Which biaxial strain in the (0001) plane puts the strain normal to the plane of Si3N4 (P6_3/m) at -0.216 %, allowing 0.040 % either way? Runs with PET-OMat-S in UPET 0.3.1 provide the answer. Runs were possible at a fixed set of values, namely -1, -0.5, +0.5 and +1 %.

At -1 %, the first calculation yields 0.447 %. The value stands too high at this point. Because a crystal that is stretched in a plane usually gets thinner across it, the right move is clear. The search goes to +0.5 %. There it finds -0.202 %. This meets the target closely enough, and the search ends.